A search among oxygen-doped crystals that contain sulfur for a given gap between filled and empty levels

Among 12 oxygen-doped crystals that contain sulfur, a crystal is sought whose gap between filled and empty levels is 1.9 eV, to within 0.1 eV. For this purpose the gap between filled and empty levels is calculated candidate by candidate with r2SCAN using the unnamed code. Values of the change in volume per atom are available from earlier calculations for all candidates and are summarised in the following table.

```json
[
  {"candidate": "CaCu2S2", "crystal structure": "P-3m1", "defect": "O-doped, cell of 45 atoms", "change in volume (%)": 0.766},
  {"candidate": "CuBS2", "crystal structure": "I-42d", "defect": "O-doped, cell of 32 atoms", "change in volume (%)": -1.104},
  {"candidate": "ZnAg2SiS4", "crystal structure": "Pc", "defect": "O-doped, cell of 32 atoms", "change in volume (%)": -1.575},
  {"candidate": "ScZrAgS4", "crystal structure": "Imma", "defect": "O-doped, cell of 28 atoms", "change in volume (%)": -2.293},
  {"candidate": "CdAg2SnSe2S2", "crystal structure": "Fmm2", "defect": "O-doped, cell of 32 atoms", "change in volume (%)": -2.576},
  {"candidate": "PdS", "crystal structure": "P4_2/m", "defect": "O-doped, cell of 32 atoms", "change in volume (%)": -2.305},
  {"candidate": "KCSN", "crystal structure": "Pbcm", "defect": "O-doped, cell of 32 atoms", "change in volume (%)": -0.042},
  {"candidate": "Ag2HgSiSe2S2", "crystal structure": "C2", "defect": "O-doped, cell of 32 atoms", "change in volume (%)": -2.299},
  {"candidate": "AgSbS", "crystal structure": "Pnma", "defect": "O-doped, cell of 24 atoms", "change in volume (%)": -3.089},
  {"candidate": "Cu2ZnSnS4", "crystal structure": "I-42m", "defect": "O-doped, cell of 32 atoms", "change in volume (%)": -2.469},
  {"candidate": "In2Ag2Se3S", "crystal structure": "C2", "defect": "O-doped, cell of 32 atoms", "change in volume (%)": -2.964},
  {"candidate": "BaAl2Se2S2", "crystal structure": "Cccm", "defect": "O-doped, cell of 28 atoms", "change in volume (%)": -2.196}
]
```

Among oxygen-doped crystals that contain sulfur, earlier results indicate that the gap between filled and empty levels is mostly larger where the change in volume per atom is larger. The candidates are selected with this in mind.

The calculation is first performed for O-doped PdS, yielding a gap between filled and empty levels of 0.1 eV. The value is too low. The next candidate is therefore O-doped CuBS2, whose change in volume per atom is larger, at -1.104 %, and for which 2.0 eV is obtained. With this, the crystal that was sought has been found.